For a set of 10 crystals that contain tungsten, a candidate with a maximum zone-centre phonon frequency without LO shift of 844.1 cm⁻¹, within 20.0 cm⁻¹, was sought. The calculations were performed with VASP 6.6.1 and PBEsol, one candidate at a time.

Below, the mean nearest-neighbour distance known from earlier calculations is tabulated for each of the candidates.

```
candidate,mean nearest-neighbour distance (Å)
AlWPC (P3m1),2.1027
TiWGe2 (Pmm2),2.6469
Cu2WO4 (spinel),1.9235
Ti2WSi2 (P4/mbm),2.4587
AlWCO (P3m1),1.9128
TiCuW (P4/nmm),2.6203
WSi2 (I4/mmm),2.5953
AlW2N (P6_3/mmc),2.3239
Mg6WSeO12 (R-3),1.9090
W2Mo (I4/mmm),2.7257
```

Among crystals that contain tungsten, a larger mean nearest-neighbour distance has been found in earlier results to go mostly with a lower maximum zone-centre phonon frequency without LO shift, and the selection was guided accordingly. The first candidate was AlW2N, for which a maximum zone-centre phonon frequency without LO shift of 607.8 cm⁻¹ was obtained. This result is too low, so a crystal with a smaller mean nearest-neighbour distance was chosen next: AlWCO, whose mean nearest-neighbour distance is 1.9128 Å. It gave 857.6 cm⁻¹. This crystal matches the target of 844.1 cm⁻¹ within the tolerance and was accordingly taken as the result of the search.